Calculations with PET-MAD-S 1.6 in UPET 0.3.1 locate the biaxial strain in the (10-10) plane at which the c-axis lattice thermal conductivity at 300 K of SiC (P6_3mc) comes to 328.60 W/(m K), accepting a deviation of 3.00 W/(m K). We compute this quantity only at -1, -0.5, 0, +0.5 and +1 %.

Starting at 0 %, we obtain a value of 340.09 W/(m K). The value exceeds the target. Since one run does not reveal the direction, we calculate a second point at −1 % and obtain 377.17 W/(m K). A straight line through the last two runs reaches the target at about +0.31 %. The nearest available setting, +0.5 %, gives 326.81 W/(m K). The result meets the tolerance, and no further runs are needed.